Here there are 14 selenium-doped crystals, and the goal is the one whose change in volume per atom comes to 4.0 %, within 0.2 %. Each candidate is calculated separately with PBEsol, using VASP 6.6.1. Earlier calculations provide the distance to the site's neighbours for all of the candidates, collected in this table:

```
candidate  crystal structure                                                                defect  mean distance to neighbours (Å)
LaTaN2O                 Fmmm                                            Se-doped, cell of 30 atoms                            2.410
BaLa2PdO5             P4/mbm                                            Se-doped, cell of 36 atoms                            2.290
PdTe               NiAs type                                            Se-doped, cell of 32 atoms                            2.731
K3As                P6_3/mmc                                            Se-doped, cell of 24 atoms                            3.629
Cs3Sb2Cl9               P321                                            Se-doped, cell of 28 atoms                            2.651
LiInAsCl                 R3m                                            Se-doped, cell of 28 atoms                            2.505
Al2AsP                   R3m  Se-doped, +1.5% biaxial strain in the (0001) plane, cell of 28 atoms                            2.541
Sr2Hf3O8                C2/m                                            Se-doped, cell of 26 atoms                            2.619
ZnS              zinc blende                                            Se-doped, cell of 32 atoms                            2.415
CuCSN                 P6_3mc                                            Se-doped, cell of 32 atoms                            1.707
NaCa2TlI6               Amm2                                            Se-doped, cell of 30 atoms                            2.913
KCu4S3                P4/mmm                                            Se-doped, cell of 32 atoms                            2.411
ZrSiS                   Cmme   Se-doped, +1.6% biaxial strain in the (110) plane, cell of 24 atoms                            2.745
Tl3Br2Cl               P-6m2                                            Se-doped, cell of 24 atoms                            3.103
```

What guides the choice is a trend in earlier results for selenium-doped crystals: where the distance to the site's neighbours is larger, the change in volume per atom is mostly smaller. Beginning with Se-doped Cs3Sb2Cl9, we get a change in volume per atom of -0.4 %. The value is too low. The next choice is therefore Se-doped BaLa2PdO5, which has a smaller distance to the site's neighbours of 2.290 Å, and its result is 4.0 %. This is the one we wanted, and the search ends after two runs.